Among 13 crystals that contain calcium, one is sought whose effective electron mass is 0.379 mₑ, within 0.030 mₑ. Each candidate is calculated in turn, using PBE in VASP.

For each candidate, the minimum direct gap is already known from earlier calculations. The following table gives these values.

```
candidate                  minimum direct gap (eV)
CsCaH3 (cubic perovskite)                     3.15
Ca4ZnO5 (I4/mmm)                              2.62
CaCN2 (R-3m)                                  4.36
Ca3WO6 (P2_1/c)                               3.37
SrCaZr2O6 (Fm-3m)                             3.30
Ca2TaBiO6 (I4/m)                              2.53
Na5SrCaP3 (I-4m2)                             0.81
BaCaMg2O4 (P4/mmm)                            0.62
BaCaYPO6 (F-43m)                              4.31
BaCaTi2O6 (P-6m2)                             1.62
Ca2InAgO4 (P4/mmm)                            1.71
CaF2 (rutile)                                 6.73
SrCaHf2O6 (Fm-3m)                             3.70
```

Among crystals that contain calcium, the minimum direct gap and the effective electron mass mostly rise together. So a larger minimum direct gap points to a larger effective electron mass. This guides the next choice.

Ca3WO6 is the first candidate. Its effective electron mass is 1.151 mₑ. Since this is too high, Na5SrCaP3 is chosen next. Its minimum direct gap, 0.81 eV, is smaller. It gives 0.163 mₑ. A linear estimate from the last two results places the target near a minimum direct gap of 1.37 eV. The closest remaining candidate is BaCaTi2O6 (1.62 eV). It gives 0.862 mₑ. The search ended without a match. From the results so far and the search rule, the wanted crystal should have a minimum direct gap between 0.81 eV and 1.62 eV. None of the untried candidates lies in that range. The closest result was that of Na5SrCaP3, with 0.163 mₑ.